We want the volume per atom of HfS3 (P2_1/m) to be 20.631 Å³, give or take 0.008 Å³. The setting we change is the strain along [010] under uniaxial stress. Each run is an HSE06+D3 calculation in VASP. Keep the available settings in mind. They are -0.5, 0, +0.5 and +1 %, and nothing in between.

The first try is at 0 %, and it gives 20.574 Å³. With the value too low, we look to what we know: stretching a crystal usually gives it more volume. This points to +0.5 %, which gives 20.634 Å³. That falls within the tolerance. We are done after two runs. Between the runs, interpolation gives about +0.475 % for exactly 20.631 Å³.